### Share of Ag replaced by Pt required for a target volume per atom in Ag2Au (C2/c)

The share of Ag replaced by Pt that brings the volume per atom of Ag2Au (C2/c) to 16.80 Å³ ± 0.06 Å³ is sought, using EAM in LAMMPS 22 Jul 2025. The available settings are limited to 0, 25, 50, 75 and 100 %. No other values can be run.

Run 1 is at 75 %: 15.62 Å³. This is too low, and one run does not show which direction raises it. A second run at 50 % gives 15.82 Å³. The step moved toward the target but fell short, so 25 % is next: 16.21 Å³. The trend is correct but the target is not reached. At 0 %: 16.78 Å³. The target is met within the tolerance, which ends the search.